This entry determines, by PBEsol calculations in Quantum ESPRESSO, the strain along [010] under uniaxial stress at which Ni3Pt (Pmmm) attains a density of 13.133 g/cm³ within 0.005 g/cm³. Calculations can be done at 0, +0.8, +1.6 and +2.4 % and at no other settings.

The run at 0 % comes first and gives 13.197 g/cm³. I next try +0.8 %, because the current value is too high and stretching a crystal usually lowers its density. The run gives 13.166 g/cm³. The linear estimate through the last two points is +1.65 %. Taking the nearest available setting, +1.6 %, I obtain 13.133 g/cm³. This is within the tolerance, so I stop here.